### Setting the volume per atom of Y2GaInO6 (P-6m2) through the choice of biaxial strain in the (10-10) plane

Task: find the biaxial strain in the (10-10) plane at which Y2GaInO6 (P-6m2) has a volume per atom of 13.309 Å³ ± 0.010 Å³, using PBEsol in VASP. Calculations are limited to the settings -1, -0.5, 0, +0.5 and +1 %.

The first run, at −0.5 %, gives 13.115 Å³. The value so far is too low. Since stretching a crystal usually gives it more volume, the next setting is +0.5 %, which gives 13.241 Å³. The linear estimate from the last two runs is about +1.04 %, so the next run is at +1 %, the closest available setting: 13.305 Å³. The result is close enough to 13.309 Å³, and the search ends here.